MgAl2O4 (spinel): share of Al replaced by Ga required for a given shear modulus

The aim was to find the share of Al replaced by Ga at which the shear modulus of MgAl2O4 (spinel) reached 105.09 GPa, within 1.00 GPa. This was determined by calculations with HSE06 in VASP 6.6.1. At no setting other than 0, 25, 75 and 100 % was a run possible.

A first calculation at 25 % yielded 101.80 GPa. The result was too low, and by itself it could not show the direction to take. A run at 100 % followed and gave 86.01 GPa. A straight line through the last two runs reached the target at about 9 %. The nearest available setting, 0 %, gave 107.11 GPa. No setting met the tolerance. The target of 105.09 GPa fell between the results for the neighbouring settings 0 % and 25 %, yet both missed it. 0 % came closest, at 107.11 GPa. Linear interpolation between the two placed the target at about 10 %.